Calculations in Quantum ESPRESSO with PBEsol are used here. They should find the biaxial strain in the (001) plane at which SiC (zinc blende) reaches a minimum direct gap of 4.406 eV, within 0.007 eV. Each run must use one of the listed settings. These are 0, +1.5, +3 and +4.5 %.

The first run, at 0 %, gives 4.459 eV.

At the end of the range, the first run gave a value that is too high. That leaves settings on one side only. Next is +1.5 %, which gives 4.406 eV. This is within the tolerance. The search ends.